Task: find the strain along [001] under uniaxial stress that gave HfTiO4 (Pc) a transverse strain of 0.39 %, to within 0.04 %. The calculations were done with PET-OMat-S in UPET. Only -1.5, -0.75, +0.75 and +1.5 % were open to calculation, so the answer had to be chosen from among these values.

Starting at +1.5 %, we found -0.34 %. The result so far was too low. Since a crystal that is stretched in one direction usually shrinks across it, the next run used +0.75 %, which gave -0.18 %. Drawing a straight line through the last two results, we estimated the target at about -1.92 %. We ran at -1.5 %, the nearest available setting, and obtained 0.39 %. This was within the tolerance of the target, and the search ended after three runs.